The task is to find, among 11 crystals of four elements, one whose maximum zone-centre phonon frequency without LO shift is 947.5 cm⁻¹ to within 30.0 cm⁻¹. Each candidate is calculated in turn with PET-OMat-S in UPET.

To guide the search we use the mean atomic mass, already known for each candidate and listed below.

| candidate | structure | mean atomic mass (u) |
|---|---|---|
| Li2VSbO6 | P4/m | 28 |
| NiCuAuSn | F-43m | 109 |
| Ag2WSnO6 | R-3 | 61 |
| CdNi2Au2Ge | P-6m2 | 116 |
| NbCoMo2O10 | P4mm | 36 |
| TaNbW2Si8 | Cmm2 | 72 |
| Ni4Pt4Si5Ge3 | Pm | 86 |
| Al2In4As3P3 | Pmm2 | 69 |
| VW2CN2 | P3m1 | 76 |
| TiAlPdAs | Pmn2_1 | 64 |
| ZrTiMoC | P-6m2 | 62 |

For crystals of four elements, earlier results give a useful rule: the mean atomic mass and the maximum zone-centre phonon frequency without LO shift mostly move in opposite directions, so a higher mean atomic mass points to a lower maximum zone-centre phonon frequency without LO shift. We let this guide the search.

The search starts at CdNi2Au2Ge, and the maximum zone-centre phonon frequency without LO shift we obtain is 226.4 cm⁻¹.

That is too low, so we turn to a crystal with a lower mean atomic mass: NbCoMo2O10, with 36 u. It gives 930.0 cm⁻¹.

So this crystal fits the target within the tolerance, and we stop here.